The aim is to find the strain along [100] under uniaxial stress at which Ta2Nb2CN3 (Cm) attains a volume per atom of 11.001 Å³, to within 0.008 Å³. Calculations with r2SCAN in VASP provide the answer. Runs are available at -1.5, 0, +1.5 and +3 % and at no other settings.

A first run at 0 % returns 10.900 Å³. The search now has a value that is too low. Because stretching a crystal usually gives it more volume, it turns to +1.5 %, and this run produces 10.950 Å³. The two most recent runs define a straight line that meets the target at about +3.0 %. The run at +3 %, the nearest available setting, gives 11.002 Å³. With this result inside the tolerance, the search concludes.